Using GPAW with PBEsol, we calculate the ionisation energy of 8 films with (10-11) faces one at a time, until one reaches 4.4 eV within 0.1 eV. Earlier calculations provide the band gap of every candidate, which we collect here.

```
candidate,crystal structure,film,band gap (eV)
B6As(10-11),R-3m,9.7 Å,0.17
Sc2O3(10-11),R-3c,4.4 Å,3.02
Ti2O3(10-11),R-3c,4.2 Å,0.28
Y2TeO6(10-11),R-3,4.9 Å,2.88
Ge(10-11),P6_3/mmc,"10.7 Å, H-capped",0.61
CaCd2Sb2(10-11),P-3m1,7.1 Å,0.81
Al2O3(10-11),R-3c,7.9 Å,3.76
Ga2Se3(10-11),R-3c,8.0 Å,0.75
```

Earlier results for films with (10-11) faces show that those with a larger band gap mostly have a higher ionisation energy. We use this to guide the choice of candidates. The first candidate is CaCd2Sb2(10-11), and its ionisation energy comes out as 4.6 eV. We are above the target, and a crystal with a smaller band gap comes next: Ge(10-11), at 0.61 eV. Its result is 4.4 eV. With this, the target of 4.4 eV is met, and the search among the crystals ends.